Target in-plane stress of TaCd3 (Cu3Au type): scan over biaxial strain in the (001) plane

The in-plane stress of TaCd3 (Cu3Au type) was to be brought to 1.54 GPa, within 0.20 GPa, by choice of the biaxial strain in the (001) plane. The runs used PBEsol in GPAW. Runs were possible only at the following settings: -1, -0.5, +0.5 and +1 %.

The search began at -0.5 %, which gave -0.90 GPa.

So far the value had been too low. It is known that more stretching needs more tensile stress. On that basis +1 % was chosen next, and it gave 1.50 GPa. This was close enough to 1.54 GPa, and the search was closed after two runs.